**Finding the pressure at which TiO2 (anatase) reaches a target width of the top valence band**

The width of the top valence band of TiO2 (anatase) should come to 0.99 eV, within 0.02 eV. Calculations in the unnamed plane-wave code with PBE show at which pressure this happens. Runs are possible only at -2, -1, 0, 0.9, 2.1, 4.5, 9, 15, 22.5 and 30 GPa.

Starting at 0 GPa, the calculation returns 0.84 eV. The value is too low. To learn which way it moves, we run at 0.9 GPa as well and obtain 0.85 eV.

A linear estimate places the target at about 13.50 GPa. Since 15 GPa is the nearest available setting, the next run uses it and gives 1.00 eV. The result is close enough to the target of 0.99 eV. The search stops here.